The question here is at which strain along [0001] under uniaxial stress the transverse strain of SiO2 (P3_221) reaches 0.5 %, within 0.1 %. We answer it with AM05 calculations in SIESTA. Keep in mind that runs are possible only at -2, -1, +1 and +2 %, and at no other setting.

At −1 %, our first calculation comes out at 0.2 %. The result is too low. It helps to recall that a crystal that is stretched in one direction usually shrinks across it. Following that, we try −2 %, which gives 0.5 %. Close enough, so no further runs are needed.